The question here is which of 12 crystals that contain carbon has a bulk modulus of 291.5 GPa, within 10.0 GPa. We calculate the bulk modulus for one candidate at a time with PET-OMat-S in UPET.

We start from the formation energy of the candidates, which earlier calculations have already provided.

```
candidate           formation energy (eV/atom)
Ta2WMo3C3N3 (P31m)                      -0.346
TiNb2CN2 (P-6m2)                        -0.961
Si2SnC5 (P3m1)                           0.807
Ta4Nb2CN5 (Pm)                          -1.016
Si7Ge8C (Cm)                             0.129
Si4GeC3 (P-43m)                          0.185
Nb4CN4 (I4/m)                           -0.804
SiC (wurtzite)                          -0.257
TaNbC2 (C2)                             -0.154
Lu2FeCoC2 (Pmmm)                        -0.353
Ta3W2C5 (R-3m)                          -0.272
Si5Sn2C (P-42m)                          0.347
```

Earlier results for crystals that contain carbon show that those with a higher formation energy mostly have a lower bulk modulus. We use that to pick the next candidate.

1. Starting with TiNb2CN2, we get 272.9 GPa.
2. Since that falls short, we go for a lower formation energy. Ta4Nb2CN5, with a formation energy of -1.016 eV/atom, gives 296.6 GPa.

The result falls inside the tolerance, so this crystal is the one we were after.